The aim is to find, among 16 molybdenum-doped crystals, one with a substitution energy of 1.735 eV (tolerance 0.200 eV). Candidates are calculated one by one using PBEsol in the unnamed plane-wave code. The candidates and their distances to the site's neighbours, as obtained in earlier calculations, are as follows:

```
candidate  crystal structure                      defect  mean distance to neighbours (Å)
W2B                   I4/mcm  Mo-doped, cell of 24 atoms                           2.7500
Cu2ZnSnS4              I-42m  Mo-doped, cell of 40 atoms                           2.2802
V7Co                   Im-3m  Mo-doped, cell of 32 atoms                           2.5455
ZrHfTi2N4               C2/m  Mo-doped, cell of 32 atoms                           2.2039
Ca2Nb2O7               Fd-3m  Mo-doped, cell of 44 atoms                           1.9390
Rh                       fcc  Mo-doped, cell of 27 atoms                           2.6498
Ta2RuW                P4/mmm  Mo-doped, cell of 32 atoms                           2.7377
MgTaNbO6             P-42_1m  Mo-doped, cell of 36 atoms                           1.9644
TiCr2            cubic Laves  Mo-doped, cell of 24 atoms                           2.4659
MgSe             zinc blende  Mo-doped, cell of 54 atoms                           2.5677
TaNb4N5                P-6m2  Mo-doped, cell of 40 atoms                           2.1964
MnAlFe2              Heusler  Mo-doped, cell of 32 atoms                           2.4932
FeNi3B4                   Pm  Mo-doped, cell of 32 atoms                           2.2024
VO2                 P4_2/mnm  Mo-doped, cell of 24 atoms                           1.9473
Ba4Ta2O9              P6_3/m  Mo-doped, cell of 30 atoms                           1.8628
TaNb5N6                   Cm  Mo-doped, cell of 36 atoms                           2.1709
```

For molybdenum-doped crystals, earlier results link a larger distance to the site's neighbours to a lower substitution energy in most cases, so candidates were chosen with this in mind.

1. The first candidate is Mo-doped V7Co, with a substitution energy of −0.239 eV.
2. Too low. Moving to a smaller distance to the site's neighbours, the search takes Mo-doped FeNi3B4, at 2.2024 Å, which returns 0.461 eV.
3. With the result too low, the next choice is Mo-doped MgTaNbO6, which has a smaller distance to the site's neighbours (1.9644 Å). The calculation gives 3.179 eV.
4. On a linear estimate the target corresponds to a distance to the site's neighbours of about 2.0908 Å. Among those left, Mo-doped TaNb5N6 lies closest with 2.1709 Å. Its result is 1.816 eV.

The result lies within the tolerance, which makes this the crystal being looked for.